This search looks among 9 crystals that contain zinc for a minimum direct gap of 1.335 eV, within 0.030 eV, calculating one candidate at a time with WC in ABINIT 10.8.3.

The table below lists the volume per atom of each candidate, taken from earlier calculations.

```
candidate,volume per atom (Å³)
ZnO (rock salt),9.7
MgZn2O3 (P-3m1),9.6
CdZnS2 (P3m1),21.9
ZnTe (zinc blende),28.0
ZnS (P6_3mc),19.2
ZnTe (P6_3mc),28.0
CdZnS2 (P-4m2),21.8
CdZnS2 (R3m),21.9
ZnS (zinc blende),19.2
```

Guiding the choice here is a trend from earlier results for crystals that contain zinc, in which a larger volume per atom mostly comes with a smaller minimum direct gap.

First, ZnTe (zinc blende) is calculated, giving 1.216 eV. CdZnS2 (P3m1) follows, as its volume per atom of 21.9 Å³ is smaller and the last result was too low. The result is 1.274 eV. Since the result is too low, ZnS (P6_3mc) is chosen for its smaller volume per atom (19.2 Å³). It gives 2.083 eV. Drawing a straight line through the last two results points to a volume per atom of about 21.7 Å³. CdZnS2 (P-4m2), with 21.8 Å³, is nearest among those left and gives 1.327 eV. With the target of 1.335 eV met within the tolerance, this crystal is the one that was looked for.